Screening crystals that contain copper for Fermi velocity

Calculations with BEEF-vdW in VASP 6.6.1, carried out for one candidate at a time, are used to find which of 9 crystals that contain copper has a Fermi velocity of 4.9 ×10⁵ m/s within 0.2 ×10⁵ m/s. From earlier calculations, the candidates have the following values of volume per atom.

\begin{tabular}{lr}
\hline
candidate & volume per atom (Å³) \\
\hline
TaCu2 (P6/mmm) & 14.1 \\
InCuPd2 (Heusler) & 16.2 \\
CuPd2Sn (Heusler) & 16.2 \\
CuPt2 (I4/mmm) & 14.8 \\
Cu2W (P6/mmm) & 13.4 \\
AlCuPd2 (Heusler) & 14.3 \\
CuPtMo2 (Pmm2) & 14.9 \\
TiCu2 (P6/mmm) & 13.6 \\
TaCuRu2 (Heusler) & 14.6 \\
\hline
\end{tabular}

In earlier work on crystals that contain copper, crystals with a larger volume per atom were mostly found to have a higher Fermi velocity. The search uses this tendency to select candidates.

The first candidate is AlCuPd2, with a Fermi velocity of 7.4 ×10⁵ m/s. This is too high, so a crystal with a smaller volume per atom is taken next: Cu2W, whose volume per atom is 13.4 Å³. It gives 2.7 ×10⁵ m/s. A straight line through the last two results places the target at a volume per atom of about 13.8 Å³. Of the remaining candidates, TiCu2 comes closest (13.6 Å³) and gives 3.7 ×10⁵ m/s. Joining the two latest results by a straight line gives a volume per atom of roughly 13.8 Å³ for the target. Among those left, TaCu2 (14.1 Å³) is nearest, and its result is 4.9 ×10⁵ m/s. With its result inside the tolerance, this crystal is the one sought, and no further candidates are examined.